This search covers 10 crystals that contain gallium. The goal is a formation energy of -0.38 eV/atom, within 0.05 eV/atom. Each candidate is calculated in turn with PBEsol in ABINIT 10.8.3.

Each candidate has a known mean atomic mass. These values are listed here.

| candidate | structure | mean atomic mass (u) |
|---|---|---|
| KGaSnO4 | P6_3 | 41.65 |
| Ga3BiSbP | P3m1 | 95.15 |
| Ga2AsP | P3m1 | 61.34 |
| AlGaAsN | P3m1 | 46.41 |
| AlGaInSb3 | Cm | 96.13 |
| GaCuSe2 | P4/mmm | 72.80 |
| AlGaIn6Sb6P2 | Imm2 | 98.63 |
| Ga2InAs2P | I-4m2 | 72.51 |
| GaAl3N4 | Pm | 25.84 |
| Li8Ga2Au4AsP | Pm | 68.05 |

Among crystals that contain gallium, a higher mean atomic mass usually goes with a higher formation energy. The search uses this to pick the next candidate. First, AlGaInSb3 is calculated. It gives -0.10 eV/atom. The value is too high. The next crystal, GaCuSe2, has a lower mean atomic mass of 72.80 u. The result is -0.26 eV/atom. From a straight line through the last two results, the mean atomic mass should be about 55.30 u. Ga2AsP, with 61.34 u, is the nearest one left. It gives -0.35 eV/atom. This crystal reaches -0.38 eV/atom within the tolerance. The search stops here.